At which biaxial strain in the (001) plane does the minimum direct gap of CuBSe2 (I-42d) come to 2.312 eV, within 0.006 eV? Calculations with HSE06 in VASP answer this. The crystal structures come from an earlier relaxation with a different method, r2SCAN. Only the settings 0, +0.5, +1 and +1.5 % are available for this search.

At +1 %, the first calculation gives 2.347 eV. That exceeds the target. To learn which way to go, a second run at +1.5 % follows and returns 2.313 eV. This lies within the tolerance, so the search stops here.